**Search over biaxial strain in the (0001) plane for a prescribed strain normal to the plane of HfWTe2S2 (P-6m2)**

The biaxial strain in the (0001) plane is varied until the strain normal to the plane of HfWTe2S2 (P-6m2) equals 0.37 % to within 0.06 %. Each run is a calculation with rev-vdW-DF2 in VASP. Runs can be carried out at -1, -0.5, +0.5 and +1 % only.

The first run, at +1 %, gives -0.59 %.

With the value too low, the relation that a crystal that is stretched in a plane usually gets thinner across it determines the side on which to continue. The run at +0.5 % returns -0.32 %.

From the last two points, a linear estimate puts the target at roughly -0.78 %. Using -1 %, the nearest available setting, the calculation gives 0.66 %.

On a linear estimate from the last two runs, the target lies near -0.56 %. The closest setting available is -0.5 %, and the result there is 0.33 %.

As this lies within the tolerance, the search terminates here.